The target is a Debye temperature of 135.62 K, with a tolerance of 20.00 K, among 12 crystals that contain lanthanum. Each candidate is calculated in turn with PET-MAD-S 1.6 in UPET. For each candidate, the table gives the mean atomic mass, which is known beforehand.

\begin{tabular}{lrr}
\hline
candidate & structure & mean atomic mass (u) \\
\hline
CsLaZnTe3 & Cmcm & 120.0 \\
LaWB4 & Cmmm & 61.0 \\
LaYSb2 & P4/mmm & 117.8 \\
LaMg & CsCl type & 81.6 \\
LaTe & wurtzite & 133.3 \\
Cs2NaLaCl6 & Fm-3m & 64.0 \\
LaYMgOs & F-43m & 110.6 \\
LaPd3 & Cu3Au type & 114.5 \\
LaB6 & Pm-3m & 29.1 \\
Cs2LiLaCl6 & Fm-3m & 62.4 \\
LaH2 & fluorite & 47.0 \\
La3Pt3As4 & I-43d & 130.2 \\
\hline
\end{tabular}

Guided by earlier results for crystals that contain lanthanum, the search assumes that a higher mean atomic mass mostly means a lower Debye temperature. The first candidate is Cs2LiLaCl6, and its Debye temperature comes out as 191.36 K. That is too high, so a crystal with a higher mean atomic mass comes next: Cs2NaLaCl6, with 64.0 u. It gives 185.01 K. Too high. The search turns to LaMg, whose mean atomic mass of 81.6 u is higher, and finds 205.00 K. The result for LaMg moved away from the target, against the rule of thumb, so mean atomic mass is not all that counts. The search goes on. With the result too high, LaYMgOs follows, having a higher mean atomic mass of 110.6 u. It gives 188.15 K. The result exceeds the target. Moving to a higher mean atomic mass, the next candidate is CsLaZnTe3 (120.0 u), which gives 123.91 K. Here the search is complete. This is the crystal that matches 135.62 K.